Among 8 crystals that contain gallium, one with an effective electron mass of 0.461 mₑ, within 0.005 mₑ, was sought. Candidates were calculated one after another with AM05 in VASP 6.6.1. Structure relaxation had been done earlier with PBEsol. The table below records the band gap of each candidate, taken from earlier calculations.

| candidate | band gap (eV) |
|---|---|
| Al4Ga3InO12 (R3) | 3.5 |
| Y3Ga2InN6 (P3m1) | 1.0 |
| Al2GaBN4 (P3m1) | 3.3 |
| AlGa2BN4 (Cm) | 2.9 |
| ScZnGaO4 (R3m) | 1.8 |
| YScGaInN4 (R3m) | 0.9 |
| ScAl2GaO6 (R3) | 4.7 |
| AlGa2InO6 (R3) | 2.7 |

Earlier data on crystals that contain gallium linked a larger band gap with a larger effective electron mass in most cases. This relation, limited to crystals that contain gallium, directed the search.

The first calculation, for AlGa2BN4, returned 0.330 mₑ. Since the value fell short of the target, ScAl2GaO6 was chosen for its larger band gap of 4.7 eV. Its result was 0.462 mₑ. This was the crystal sought, and the search for 0.461 mₑ ended after two runs.